### Search over share of As replaced by P for a prescribed lattice parameter b of AlGaIn2As4 (Pmm2)

To identify the share of As replaced by P giving a lattice parameter b of 8.321 Å (tolerance 0.020 Å) for AlGaIn2As4 (Pmm2), we performed PBE+D3 calculations in CP2K 2026.2 at several settings. Runs are available at 0, 25, 50, 75 and 100 % and at no other settings.

We began at 100 %, which yields 8.050 Å. An undershoot at the very first run, which used the outermost setting, leaves a single direction open. Moving one step in that direction, to 75 %, gives 8.113 Å.

This moves towards the target but does not reach it. Continuing in the same direction to 25 % yields 8.309 Å. With the target of 8.321 Å now matched within the tolerance, the search ends after three runs.